**CoAg (R-3m): determination of the biaxial strain in the (0001) plane required for a specified magnetocrystalline anisotropy per volume**

At what biaxial strain in the (0001) plane does CoAg (R-3m) have a magnetocrystalline anisotropy per volume of -0.84 MJ/m³, within 0.01 MJ/m³? This is determined by calculation, using PBEsol in GPAW. For this study, calculations are possible at -0.8, 0, +0.8 and +1.6 % and at no other setting.

At 0 % the result is -0.93 MJ/m³. Too low, and the direction is not yet known, so a second point was taken at +0.8 %, giving -0.84 MJ/m³. The value falls within tolerance, which concludes the search after two runs.